For Co3Ni5 (P2/m), we look for the share of Ni replaced by Cu giving a volume per atom of 11.27 Å³, accepting results within 0.03 Å³. The calculations use SevenNet-l3i5 in SevenNet. The workflow supports runs at the following settings only: 0, 20, 60, 80 and 100 %.

We start at 0 %, which gives 10.75 Å³. With the first run at the limit of the range giving too low a value, the remaining settings all lie on one side of it. Of these, 20 % is taken next. The result is 10.92 Å³.

Drawing a straight line through the two most recent points suggests about 61 %. The closest setting that can be used is 60 %, yielding 11.14 Å³. The last two runs, joined by a straight line, point to about 84 %. Running at the nearest available setting, 80 %, gives 11.29 Å³. This meets the target of 11.27 Å³ within the tolerance, which concludes the search.